**Among crystals of space group Fd-3m, a crystal with the wanted elastic constant C12**

The elastic constant C12 of 13 crystals of space group Fd-3m is calculated one by one with SevenNet-0 in SevenNet 0.13.0 until one comes within 6.00 GPa of 131.90 GPa.

Earlier calculations provide the mean nearest-neighbour distance for every candidate, as listed in the table.

\begin{tabular}{lr}
\hline
candidate & mean nearest-neighbour distance (Å) \\
\hline
V2C & 2.02 \\
Si2Sb2O7 & 1.93 \\
CsMo2Se6 & 2.69 \\
Lu2Zr2O7 & 2.14 \\
Ti2Sb2O7 & 2.05 \\
CsSb2Se6 & 2.81 \\
Sc2Zr2O7 & 2.13 \\
In2Os2O7 & 2.05 \\
Zn3O4 & 2.00 \\
Ge3As4 & 2.57 \\
Hf2Sb2O7 & 2.14 \\
Sc2Os2O7 & 2.04 \\
Os2Sb2O7 & 2.07 \\
\hline
\end{tabular}

Since earlier results for crystals of space group Fd-3m show that those with a larger mean nearest-neighbour distance mostly have a lower elastic constant C12, the mean nearest-neighbour distance of each candidate offered a guide to where its elastic constant C12 would lie.

1. Lu2Zr2O7 is calculated first. Its elastic constant C12 is 103.95 GPa.
2. This is below the target, and Zn3O4 is chosen next for its smaller mean nearest-neighbour distance of 2.00 Å. It yields 133.39 GPa.

The crystal therefore meets the condition, and no further candidates need to be checked.